We search for the strain along [100] under uniaxial stress that brings the volume per atom of NiWMo2 (Cmm2) to 14.254 Å³, with a tolerance of 0.005 Å³. Each run uses PET-OMAD-S in UPET 0.3.1. The choice of settings is limited to -1.6, -0.8, 0, +0.8 and +1.6 %.

We start at 0 % and obtain 14.225 Å³. The value so far is too low. Since stretching a crystal usually gives it more volume, the next run uses +0.8 %. It gives 14.253 Å³. With 14.253 Å³ at +0.8 %, the target of 14.254 Å³ is met after two runs.